### Choosing the biaxial strain in the (001) plane that gives CsPbI3 (P4/mbm) a wanted density

We look for the biaxial strain in the (001) plane at which CsPbI3 (P4/mbm) has a density of 5.337 g/cm³. A deviation of up to 0.020 g/cm³ is accepted. The calculations use PBEsol in Quantum ESPRESSO. The only settings that can be computed are -4.5, -3, -1.5 and 0 %.

We begin with a run at 0 %. This gives 5.093 g/cm³. The last value was too low. It is known that stretching a crystal usually lowers its density. We therefore try -1.5 %. With this setting the result is 5.215 g/cm³. A linear estimate from the last two runs puts the target near -3.0 %. The closest setting that can be used is -3 %. The run there gives 5.341 g/cm³. This value is close enough to 5.337 g/cm³. The search ends after three runs.